At which strain along [0001] under uniaxial stress does the transverse strain of BaTiNi2Sb2 (R3m) reach 0.537 %, within 0.050 %? Calculations with PBEsol in Quantum ESPRESSO are used to answer this question. Within this study, a crystal can be computed at -2, -1, +1 and +2 % only.

An initial run is made at -1 %, and it gives 0.268 %. It is well established that a crystal that is stretched in one direction usually shrinks across it. As the current result was too low, the setting -2 % was the sensible next choice, and it returned 0.524 %. With this result inside the tolerance, the search is complete after two runs.